**Finding the share of Be replaced by Cd at which BeSe (zinc blende) reaches a target volume per atom**

The goal is a volume per atom of 20.174 Å³ for BeSe (zinc blende), within 0.600 Å³, by adjusting the share of Be replaced by Cd. The runs below were done with r2SCAN in VASP 6.6.1. The set of settings is fixed at 0, 25, 50, 75 and 100 %, and runs outside that set are not possible.

The first run, at 50 %, gives 22.521 Å³. Too high so far. To see which way the value moves, a second run at 0 % is needed, and it gives 17.245 Å³. A straight line through the last two runs reaches the target at about 28 %. The nearest available setting is 25 %, which gives 19.949 Å³. That is within tolerance of the target, so the search stops here.